**Which of the crystals that contain hafnium has the wanted density of states near the Fermi level?**

Among 8 crystals that contain hafnium, I look for one with a density of states near the Fermi level of 0.244 states/eV per atom, allowing 0.010 states/eV per atom either way. Each candidate is calculated separately with LDA+SOC in GPAW. All structures come from an earlier relaxation with PBE+D3(BJ).

I do not need to calculate the mean atomic mass. It is known for all candidates and listed here.

```
candidate,structure,mean atomic mass (u)
HfPtTe4,P2/m,147
HfTe2,CdI2 type,145
HfTeS,P3m1,113
HfWSe2S2,P3m1,97
HfPtSe3S,P3m1,107
HfTeSe,P3m1,128
HfSiTe,P4/nmm,111
HfTeSe,P-6m2,128
```

Earlier results for crystals that contain hafnium show that those with a higher mean atomic mass mostly have a higher density of states near the Fermi level. I use this to guide my choice.

1. The first candidate is HfTe2. Its density of states near the Fermi level comes out as 0.328 states/eV per atom.
2. To bring the value down, I go to a crystal with a lower mean atomic mass: HfTeSe (P3m1) (128 u). It gives 0.260 states/eV per atom.
3. That is too high, so I turn to a crystal with a lower mean atomic mass: HfTeS, whose mean atomic mass is 113 u. It gives 0.247 states/eV per atom.

This is the crystal I was looking for, so the search ends here.